### Setting the maximum zone-centre phonon frequency without LO shift of SiGe (zinc blende) by adjusting the pressure

Here the goal is a maximum zone-centre phonon frequency without LO shift of 460.0 cm⁻¹ for SiGe (zinc blende), within 1.0 cm⁻¹, and the setting to vary is pressure. All runs use Tersoff in LAMMPS 22 Jul 2025. Runs were only possible at 0, 1, 2, 3 and 4 GPa, so the answer is limited to those points.

I began at 0 GPa and got 446.5 cm⁻¹. With the first run at the end of the range already too low, the search could only move one way. Running 1 GPa gave 453.2 cm⁻¹.

From a linear estimate through the last two runs, the target should be near 2.0 GPa. The closest available setting, 2 GPa, gives 459.5 cm⁻¹. Close enough: the result is within tolerance, and three runs were needed in total.

Below is each run mentioned above, listed in the order it was made.

| pressure (GPa) | max. phonon at Γ, no LO shift (cm⁻¹) |
|---|---|
| 0 | 446.5 |
| 1 | 453.2 |
| 2 | 459.5 |